For MgAg (CsCl type), we look for the pressure at which the change in volume per atom equals -6.678 % within 0.300 %. Each run uses PBEsol in VASP 6.6.1. We can run the calculation only at 2, 4, 6 and 8 GPa.

We start the search at 4 GPa, which gives -4.717 %.

The result lies above the target. Since a single run does not show the direction, we try 6 GPa next and obtain -6.684 %.

The result is close enough to the target of -6.678 %, so no further run is needed.